### Selecting from films that contain oxygen by electron affinity

The goal is an electron affinity of 3.281 eV, within 0.100 eV. We test 9 films that contain oxygen one by one, using LDA in SIESTA 5.4.2. The structures come from an earlier relaxation with PBE.

Earlier calculations give the band gap of each candidate:

| candidate | crystal structure | film | band gap (eV) |
|---|---|---|---|
| HfO2(001) | P2_1/c | 10.5 Å | 4.09 |
| SnO2(100) | P4_2/nmc | 14.4 Å | 0.22 |
| Ag2SO4(001) | Fddd | 6.1 Å | 1.68 |
| In2Ge2O7(110) | C2/m | 16.0 Å | 1.26 |
| ScAlO3(001) | Pnma | 5.0 Å | 3.22 |
| HfGeO4(001) | I4_1/a | 10.6 Å | 3.43 |
| ZrHfO4(010) | P2_1/m | 7.2 Å | 3.48 |
| Li2TaNbO6(010) | Amm2 | 10.0 Å | 2.79 |
| SnSiO4(100) | P-42_1m | 4.5 Å | 2.37 |

In earlier results for films that contain oxygen, a smaller electron affinity mostly comes with a larger band gap. Candidates are chosen with this in mind.

1. A first calculation, for SnSiO4(100), gives 5.751 eV.
2. This is too high, so a crystal with a larger band gap is next: HfO2(001), with 4.09 eV. It gives 3.315 eV.

It meets the target within the tolerance. The search ends after two runs.